We want the biaxial strain in the (0001) plane at which BiSb3Te6 (R3m) has a volume per atom of 31.515 Å³, to within 0.050 Å³. The runs use CHGNet 0.3.0+D3(BJ) in the chgnet package. The available settings are -4.5, -3, -1.5 and 0 %. There are no runs at any other setting.

Starting point: 0 %, which gives 31.982 Å³. Current value: too high. The physics says that stretching a crystal usually gives it more volume, so the next setting is −3 %, and it yields 31.653 Å³.

A linear estimate from the last two runs gives about −4.3 %. The closest available setting is −4.5 %, and it gives 31.404 Å³. So the target of 31.515 Å³ is bracketed by the neighbours −4.5 % and −3 %, yet both fall outside the tolerance. That ends the search with no setting found. −4.5 % is closest, giving 31.404 Å³. On a straight line between the two, the target would sit at about −3.8 %.